The search covers 10 crystals that contain selenium, looking for an effective hole mass of 2.04 mₑ with a tolerance of 0.07 mₑ. Each candidate is calculated separately with PBE in SIESTA.

Values of the band gap, known from earlier calculations, are given for each candidate in the table below.

```
candidate,band gap (eV)
CdSe (zinc blende),0.59
Zn4TeSeS2 (P3m1),0.41
Zn2SeS (Cm),1.72
MgZnSe2 (P-4m2),1.82
BaLi2SnSe4 (P-42c),0.67
Li3PSe2S2 (P-42m),1.91
Zn2TeSe (P3m1),0.71
Mg3SnPb2Se3S3 (Cm),0.77
Ge2SeSO6 (Pm),2.32
MgCd2Se3 (P3m1),1.09
```

For crystals that contain selenium, earlier results link a larger band gap with a larger effective hole mass in most cases, which indicates where to look next. Mg3SnPb2Se3S3 comes first and gives 0.29 mₑ. With the result below the target, the search moves to a larger band gap and takes Ge2SeSO6 (2.32 eV), which gives 1.99 mₑ. This is the crystal sought, and the search ends.